Question: at which biaxial strain in the (010) plane does the minimum direct gap of ScInCu2O4 (C2/m) reach 1.533 eV, within 0.010 eV? The answer is obtained from r2SCAN calculations in VASP. Calculations are available only at 0, +1, +2 and +3 %.

An initial calculation at +2 % gives 1.466 eV. Too low, and with a single point the direction is undetermined. A second run at 0 % yields 1.606 eV. A straight line through the last two results puts the target near +1.0 %. At +1 %, the nearest setting available, the value is 1.536 eV. The deviation from the target 1.533 eV is within the tolerance, so the search stops here.